Using HSE06 in VASP, we calculate the electron affinity of 13 films that contain phosphorus one by one until a value of 5.9 eV, within 0.1 eV, is found. All structures used here were relaxed beforehand with r2SCAN.

The band gap of each candidate is known from earlier calculations and is listed below.

| candidate | crystal structure | film | band gap (eV) |
|---|---|---|---|
| GaInP2(11-20) | P3m1 | 10.0 Å | 2.1 |
| AlIn2P2N(11-20) | P3m1 | 7.7 Å | 1.6 |
| Al4SbAsP2(11-20) | R3m | 8.1 Å | 1.6 |
| In3SbAsP(010) | Cm | 8.7 Å | 1.6 |
| Al4InSb4P(100) | I-4 | 19.2 Å | 1.1 |
| RhPSe(001) | P2_13 | 11.6 Å | 0.7 |
| Al3GaIn2As3P3(010) | Cm | 18.2 Å | 1.8 |
| CaCd2P2(11-20) | P-3m1 | 8.5 Å | 1.4 |
| In4CdP4Se(11-20) | R3m | 6.3 Å | 1.4 |
| OsP2(010) | Pnnm | 5.9 Å | 0.9 |
| BaCdPF(100) | P4/nmm | 6.6 Å | 1.5 |
| Al2PN(11-20) | P3m1 | 7.0 Å | 2.4 |
| AlP(11-20) | NiAs type | 7.2 Å | 0.3 |

Among films that contain phosphorus, a larger band gap mostly goes with a smaller electron affinity, according to earlier results. The search uses this trend.

The calculation begins with Al2PN(11-20) and yields 3.4 eV. To raise the result, we select RhPSe(001), with a smaller band gap of 0.7 eV. Its value is 4.8 eV. Since the result falls short of the target, the next candidate has a smaller band gap. This is AlP(11-20) (0.3 eV), which gives 5.9 eV. It is the crystal that was looked for, and the search ends here.